For MgZn2Te3 (Imm2), we look for the biaxial strain in the (001) plane that brings the band gap to 2.51 eV, allowing a tolerance of 0.01 eV. Each run is an mBJ calculation in VASP 6.6.1. The crystal structures were not relaxed with the same method. That step had already been done with r2SCAN. Calculations can be run only at the settings 0, +1, +2 and +3 %.

A first run at 0 % gives a value of 2.66 eV. Too high at the first, end-of-range setting. That leaves settings on one side only. The next, +1 %, gives 2.59 eV. Fitting a straight line to the last two points, we expect the target at roughly +2.1 %. The closest available choice, +2 %, yields 2.52 eV. This is within the tolerance, so the search ends here.